Selecting from crystals of three elements by band gap

Task: find which of 12 crystals of three elements had a band gap of 1.66 eV, within 0.08 eV. The band gap was calculated with AM05 in Elk 10.4.9, one candidate at a time. Geometry: relaxed with PBEsol prior to the calculations recorded here.

Candidates, with their mean atomic mass already known:

```
candidate  structure  mean atomic mass (u)
ScAlPd2      Heusler                    71
Ti2PtW        P4/mmm                   119
ScBN2           P3m1                    21
ZnCd2Se3       I-4m2                    88
K2PdBr4       P4/mmm                    72
NaNbO3          P4mm                    33
LiAgS           Cmcm                    49
NbWC            P3m1                    96
In4AsP3        I-42m                    78
Sc2SeO2       I4/mmm                    40
TaInO4         P-4m2                    60
InNi3N         Pm-3m                    61
```

Previous results for crystals of three elements had shown that the band gap was mostly smaller where the mean atomic mass was higher. This was used to pick candidates.

1. The search began with NbWC. Result: 0.00 eV.
2. To bring the value up toward the target, a lower mean atomic mass was tried: LiAgS, at 49 u, which gave 1.74 eV.

With 1.74 eV, LiAgS was close enough to 1.66 eV. The search ended after two runs.